### A search over crystals that contain lithium for a chosen value of minimum direct gap

The question is which of 11 crystals that contain lithium reaches a minimum direct gap of 1.49 eV, within 0.20 eV. We answer it by calculating one candidate after the other with HSE06 in VASP. The crystal structures used here had been relaxed beforehand with r2SCAN.

Before any calculation, we already know the mean atomic mass of each candidate, as listed below.

```
candidate    structure  mean atomic mass (u)
LiGaSiO4          C2/m                 24.11
LiTa2AgO6           R3                 57.27
LiGaO2        P6_3/mmc                 27.17
LiAlSe2            R3m                 47.97
Li2Cu2TeSe        P4mm                 57.92
Li2MgSiSe3S         Cm                 41.91
Li2CdGeTe4       I-42m                 88.66
LiTa2AgS6           R3                 66.91
LiNbO3             R-3                 29.57
NaLiSb2Se4        Pmm2                 73.67
LiNbSe3            R3c                 67.35
```

A useful guide comes from earlier results for crystals that contain lithium. Those with a higher mean atomic mass mostly have a smaller minimum direct gap, so we pick candidates with this in mind. The search opens with LiGaO2. Its minimum direct gap is 4.55 eV. The result is above the target. We therefore try LiTa2AgS6, with a higher mean atomic mass of 66.91 u, and obtain 1.71 eV. A straight line through the last two results puts the target at a mean atomic mass of about 69.99 u. Among the crystals left, LiNbSe3 comes nearest, with 67.35 u, and it gives 1.40 eV. LiNbSe3 meets the target with 1.40 eV, close enough to 1.49 eV, after three runs.